Target: volume per atom of Al2Ga4SbP5 (Cm) equal to 21.352 Å³ (tolerance 0.050 Å³). Varied: biaxial strain in the (010) plane. Method: PBEsol, VASP. Calculations are available only at -1.6, -0.8, 0, +0.8 and +1.6 %.

The search starts at 0 %, which gives 21.492 Å³. -0.8 % is chosen next. The value so far is too high, and stretching a crystal usually gives it more volume. The run with -0.8 % gives 21.252 Å³. The search ends without a match. The target 21.352 Å³ lies between the results for the adjacent settings -0.8 % and 0 %, and both are outside the tolerance. -0.8 % comes closest (21.252 Å³). A straight line between the two results gives about -0.47 %.